Matching a required formation energy within a set of crystals that contain arsenic

Search over 16 crystals that contain arsenic for a formation energy of -0.71 eV/atom, to within 0.03 eV/atom. Calculations: PBEsol in VASP, one crystal at a time.

The table gives the mean atomic mass of every candidate, already known before the search.

| candidate | structure | mean atomic mass (u) |
|---|---|---|
| MnCoAs2P2 | P2 | 54.28 |
| Al4As3P | Cm | 45.46 |
| Li18SbAs5 | P-62m | 25.89 |
| In7As2N5 | R3m | 73.12 |
| Ga5SbAs3P | Cm | 72.61 |
| GaSbAsP | P3m1 | 74.34 |
| Li2Mg2BiAs | P4mm | 57.73 |
| RuSnAs2 | R3m | 92.41 |
| Al5Ga2InAs6P2 | Pm | 56.29 |
| Al2SbAs | P4/mmm | 62.66 |
| Al5Sb4As | Cm | 69.69 |
| Ba2TaAsO6 | P4/mmm | 62.65 |
| AlGa2InSb2AsP | Cm | 78.83 |
| Ta3Al3As8 | P-6 | 87.37 |
| MnNiAs | Pmm2 | 62.85 |
| In3BAs4 | Amm2 | 81.87 |

Guide for the search: among crystals that contain arsenic, the mean atomic mass and the formation energy have mostly risen together in earlier results, a higher mean atomic mass going with a higher formation energy.

1. The first crystal calculated is Al2SbAs, giving -0.04 eV/atom.
2. Since the last result is too high, tried Al4As3P (a lower mean atomic mass, 45.46 u) and got -0.46 eV/atom.
3. The value is too high, so the next pick has a lower mean atomic mass. Li18SbAs5, with 25.89 u, gives -0.70 eV/atom.

Match found: this is the crystal that was looked for. Search closed.